Which of 12 crystals of space group Pmn2_1 has a volume per atom of 14.35 Å³, within 0.70 Å³? We calculated the volume per atom with LDA in CP2K 2026.2, one candidate at a time.

Below, each candidate is listed together with its known mean atomic mass.

```
candidate  mean atomic mass (u)
AlBN2                        16
Ge7C                         65
ZrTiSn2                      94
In2NCl                       70
Al2AsP                       40
In2AsP                       84
GaInSb2                     107
Ga2AsP                       61
SiGeO4                       27
ScBN2                        21
Ca3MgOF6                     25
ZrVSi2                       50
```

Among crystals of space group Pmn2_1, a higher mean atomic mass has mostly been found together with a larger volume per atom in earlier results, and the selection of candidates was guided accordingly.

1. We began with AlBN2, for which the volume per atom is 7.79 Å³.
2. With the value below the target, the search moved to ZrVSi2, a crystal with a higher mean atomic mass (50 u), which gives 14.72 Å³.

This agrees with the target of 14.35 Å³ within the tolerance, so this crystal is the one sought, identified after two runs.